**Sifting through crystals that contain iron in pursuit of a given density**

We look for a crystal with a density of 4.554 g/cm³, within 0.100 g/cm³, among 10 crystals that contain iron, calculating one candidate after another with CHGNet 0.3.0 in the chgnet package.

What we do know beforehand is the mean atomic mass of every candidate, as follows.

| candidate | mean atomic mass (u) |
|---|---|
| Sr3FeIrO6 (R-3c) | 55 |
| Fe2SbO5 (I4_1/amd) | 39 |
| FeSb2 (Pnnm) | 100 |
| FeNi2O3 (P-3m1) | 37 |
| Ba2Fe2Se2Cl2O (I4/mmm) | 70 |
| LaFe2Si2 (I4/mmm) | 61 |
| FeSi (P2_13) | 42 |
| Ba2TaFeO6 (Fm-3m) | 61 |
| BaCaNbFeO6 (F-43m) | 42 |
| Fe3SbO7 (R3m) | 36 |

For crystals that contain iron, past results indicate that the mean atomic mass and the density tend to rise together. A higher mean atomic mass therefore points to a higher density, which informs the next choice.

1. We start with Sr3FeIrO6, which gives 6.548 g/cm³.
2. That is too high, so the next candidate should have a lower mean atomic mass: Fe3SbO7, with 36 u. It gives 4.525 g/cm³.

That settles it: this is the crystal that meets the target of 4.554 g/cm³.